The question is at which pressure the shortest interatomic distance of PbO2 (Pbcn) reaches 2.150 Å, to within 0.002 Å. Calculations with the unnamed code at the PBEsol level are used to answer it. Calculations are, however, available only at -2, -1, 0, 0.3, 0.7, 1.5, 3, 5 and 7.5 GPa, so the answer must be drawn from these settings alone.

The calculation at 1.5 GPa returns 2.135 Å. 0.3 GPa is the setting taken next. The reasoning is straightforward: the value is at present too low, and pressure usually brings the atoms closer together. At 0.3 GPa the calculation gives 2.143 Å. Taking the last two results to lie on a straight line gives an estimate of about -0.75 GPa, and the run is made at the nearest available setting, -1 GPa. It gives 2.151 Å. This agrees with the target of 2.150 Å to within the tolerance, and the search ends after three runs.